The search covers 10 crystals that contain titanium, looking for a longitudinal speed of sound of 6.18 km/s within 0.10 km/s, and each candidate is calculated individually with PET-OMAD-S in UPET. Earlier calculations already give the mean nearest-neighbour distance for every candidate, as listed here:

| candidate | mean nearest-neighbour distance (Å) |
|---|---|
| Mg2TiSiO6 (R3) | 1.8565 |
| TiAlWC (P6_3mc) | 2.2636 |
| ZrTiC2 (P-6m2) | 1.9859 |
| TiZnCuAgS4 (I-4) | 2.2997 |
| Hf2TiC3 (I4/mmm) | 2.2036 |
| TiNb2Ru3 (P4/mmm) | 2.6736 |
| HfTi3Si3Ge (Pm) | 2.5126 |
| Ti2NiPtGe2 (P-4m2) | 2.4686 |
| TiSnS4 (I-4) | 2.2879 |
| Ti3Ta2Nb2N7 (R3m) | 2.1363 |

In earlier results for crystals that contain titanium, those with a larger mean nearest-neighbour distance have mostly had a lower longitudinal speed of sound, and this guides the choice here.

First up is ZrTiC2, with a result of 8.39 km/s.

Being too high, this calls for a candidate with a mean nearest-neighbour distance that is larger. TiZnCuAgS4, at 2.2997 Å, gives 4.88 km/s.

Following a linear estimate based on the last two results, a mean nearest-neighbour distance near 2.1835 Å should hit the target. Among the candidates left, Hf2TiC3 (2.2036 Å) is nearest and gives 6.54 km/s.

A linear estimate from the last two results points to a mean nearest-neighbour distance of roughly 2.2244 Å. The nearest remaining crystal is TiAlWC (2.2636 Å), and its result is 6.15 km/s.

This is the one we were after, which ends the search after four runs.